The biaxial strain in the (001) plane is sought at which LaAlO3 (cubic perovskite) has a volume per atom of 10.756 Å³ within 0.020 Å³. Each run is an r2SCAN+rVV10 calculation in VASP 6.6.1. Settings other than 0, +0.8, +1.6 and +2.4 % are not available.

The first run, at +1.6 %, gives 10.983 Å³. Because stretching a crystal usually gives it more volume, a value that is too high calls for a move to +0.8 %. That setting gives 10.871 Å³. The last two runs, joined by a straight line, reach the target at about −0.02 %. The run at 0 %, the nearest setting, yields 10.761 Å³. The result is within the tolerance, so the search stops here, after three runs.